## Control of the volume per atom of AlGaIn2P4 (R3m) by strain along [11-20] under uniaxial stress

PBE calculations with VASP locate the strain along [11-20] under uniaxial stress giving AlGaIn2P4 (R3m) a volume per atom of 23.832 Å³ (tolerance 0.030 Å³). The accessible settings are restricted to -2.4, -1.2, 0, +1.2 and +2.4 %.

The first run, at 0 %, gives 23.560 Å³. The result so far is too low. Given that stretching a crystal usually gives it more volume, +1.2 % is run next and yields 23.701 Å³. A linear estimate from the last two runs points to about +2.3 %. We run the nearest setting, +2.4 %, and obtain 23.838 Å³. This is within tolerance of the target, and no further runs are needed.

Runs are summarized below in the sequence in which they were carried out.

```
strain (%)  volume per atom (Å³)
0                         23.560
1.2                       23.701
2.4                       23.838
```